Progress report: searching crystals of space group Pmm2 that contain sulfur for a chosen density

The question is which of 9 crystals of space group Pmm2 that contain sulfur has a density of 6.57 g/cm³, within 0.05 g/cm³. We calculate the density with PBE+D3(BJ) in VASP, one candidate at a time. For each candidate we already know the mean atomic mass, as shown below.

\begin{tabular}{lr}
\hline
candidate & mean atomic mass (u) \\
\hline
TaMo3S8 & 60.44 \\
TaW2MoS8 & 75.09 \\
Ta2WMoS8 & 74.85 \\
NbW2MoS8 & 67.75 \\
VW2MoS8 & 64.25 \\
NbVW2S8 & 64.00 \\
TaW2SnS8 & 76.98 \\
Nb2ReMoS8 & 60.37 \\
WMoSn2S8 & 64.47 \\
\hline
\end{tabular}

Earlier results for crystals of space group Pmm2 that contain sulfur show that those with a higher mean atomic mass mostly have a higher density. We use this to guide the choice of candidates.

A first run for TaMo3S8 yields 5.71 g/cm³.

That is too low, so the next candidate should have a higher mean atomic mass. We chose NbW2MoS8, whose mean atomic mass is 67.75 u, and it gives 6.39 g/cm³.

The result is below the target, which points to a crystal with a higher mean atomic mass. Next is Ta2WMoS8 (74.85 u), giving 6.88 g/cm³.

The search has ended without a match. Taken together, the results so far and the rule that guided the search place the wanted crystal at mean atomic mass between 67.75 u and 74.85 u, but none of the untried candidates falls in that range. The nearest result came from NbW2MoS8, at 6.39 g/cm³.